# Finding a crystal with a set ionisation energy among films that contain selenium

This section searches 13 films that contain selenium for an ionisation energy of 5.6 eV, within 0.1 eV. Each candidate is calculated in turn with TPSS in VASP. The structures used here come from an earlier relaxation with PBEsol. Earlier calculations give the band gap for every candidate. They are listed below.

```
candidate,crystal structure,film,band gap (eV)
Cd3TeSe2(11-20),P3m1,4.4 Å,2.10
BaSe(001),rock salt,16.4 Å,1.88
In2Se3(110),Imm2,11.6 Å,1.37
Zn2SeS(11-20),R3m,7.8 Å,2.43
GeSe(11-20),R3m,15.7 Å,0.60
BeCdSeS(11-20),R3m,3.9 Å,3.05
Ti2SeO3(001),–,"9 Å, Se at the surface",1.74
MgZn3Se2S2(11-20),P3m1,9.8 Å,2.53
Zr2SeO3(100),–,"10 Å, Se at the surface",0.78
SnPbSeS(11-20),R3m,8.4 Å,1.01
Pb3SeS2(10-10),P-3m1,7.3 Å,1.07
Pb2SeS(11-20),P3m1,8.4 Å,0.89
BiSbTe2Se(010),Cm,4.3 Å,1.31
```

For films that contain selenium, earlier results link band gap and ionisation energy. A higher value of one mostly comes with a higher value of the other. The choice of candidates follows this.

The search starts with Zn2SeS(11-20). The result is 5.9 eV. Too high a value calls for a smaller band gap. The next candidate is Cd3TeSe2(11-20), at 2.10 eV. The result is 5.6 eV. The target of 5.6 eV is reached within the tolerance. This crystal is the answer, found after two runs.